Zr4CN3 (R-3m): finding the biaxial strain in the (10-10) plane that gives the wanted mean nearest-neighbour distance

Here we look for a biaxial strain in the (10-10) plane that brings the mean nearest-neighbour distance of Zr4CN3 (R-3m) to 2.2837 Å. The tolerance is 0.0002 Å. The runs use PBEsol in Quantum ESPRESSO 7.5. Only a fixed set of settings can be run: -0.75, 0, +0.75 and +1.5 %.

At 0 %, the first run gives 2.2832 Å. With the value too low, we look to what we know: stretching a crystal usually moves its atoms apart. This points to +0.75 %, which gives 2.2838 Å. Good, that is within the tolerance. No more runs are needed. Between the runs, interpolation gives about +0.625 % for exactly 2.2837 Å.